Which of these 13 crystals of space group Pmm2 has a formation energy of -1.996 eV/atom, within 0.080 eV/atom? We calculate the formation energy one candidate at a time with PBEsol in SIESTA. For each candidate, the volume per atom is already known from earlier calculations, as listed here.

```
candidate    volume per atom (Å³)
LaPt2GeAs                  19.405
MgCdHg2Se4                 28.316
AlGa3P3N                   17.707
LaCoSeO2                   15.508
Ba2ZrTiO6                  13.819
Ag3Au3Sb2                  19.386
TiNbAl4CuRu                14.846
Sr2Mn2SiGe                 23.880
Ga2InSbAsP                 25.839
MgZnHg2Te4                 33.399
In3Cu3Sn2                  20.589
AlGaInP3                   22.282
GaInBiAs                   30.424
```

The choice follows a trend seen for crystals of space group Pmm2. Earlier results show that a larger volume per atom mostly comes with a higher formation energy.

The first candidate is Ag3Au3Sb2, and its formation energy comes out as 0.129 eV/atom.

Too high. We move to a smaller volume per atom and take TiNbAl4CuRu, with 14.846 Å³, which gives -0.302 eV/atom.

Above the target, so a smaller volume per atom is next: Ba2ZrTiO6 with 13.819 Å³. Result: -3.423 eV/atom.

So here is where the search ends. Going by the results so far and the rule we searched with, the crystal we want should have a volume per atom between 13.819 Å³ and 14.846 Å³. None of the untried candidates falls in that window. The closest we got was Ba2ZrTiO6, at -3.423 eV/atom.